# How the strain along [11-20] under uniaxial stress sets the maximum zone-centre phonon frequency without LO shift of GaBAsN (P-6m2)

The task: find the strain along [11-20] under uniaxial stress at which GaBAsN (P-6m2) has a maximum zone-centre phonon frequency without LO shift of 909.40 cm⁻¹, give or take 1.00 cm⁻¹. Calculations with LDA, run in CP2K, will answer it. Keep in mind that runs can only be done at the following settings: -1, 0, +1 and +2 %.

As a first run, we take 0 %. This gives 926.91 cm⁻¹. That is too high. With only one run, we do not yet know which way to go, so a second run is made at −1 %. It gives 938.42 cm⁻¹. This step went in the wrong direction. Turning around, we run at +1 % and get 917.87 cm⁻¹. From the last two runs, a linear estimate puts the target at roughly +1.8 %. We take +2 %, the nearest available setting, and obtain 909.05 cm⁻¹. That is within the tolerance of the target, so the search is finished.